Choosing the pressure that gives Si2GeSnC2 (Imm2) a target lattice parameter b

The task in this exercise is to find the pressure that brings the lattice parameter b of Si2GeSnC2 (Imm2) to 3.5378 Å, to within 0.0040 Å, using r2SCAN as implemented in VASP. Calculations are available only at the following settings: 0, 3, 6 and 9 GPa.

We begin at 0 GPa and obtain 3.5651 Å. Recall that pressure usually shortens the lattice parameters. The value so far being too high, the next run takes 3 GPa, and the result is 3.5375 Å. This is within the tolerance, so the search ends.